We sought the pressure at which the minimum direct gap of Sr2H2BrCl (P4mm) reaches 3.4 eV, within 0.1 eV, using PBEsol calculations in SIESTA. Runs are available at 0, 4, 8, 12 and 16 GPa and at no other settings.

A calculation at 16 GPa gives a value of 2.9 eV. An undershoot at the very first run, which used the outermost setting, leaves a single direction open. Moving one step in that direction, to 8 GPa, gives 3.4 eV. This lies within the tolerance, and the search ends here.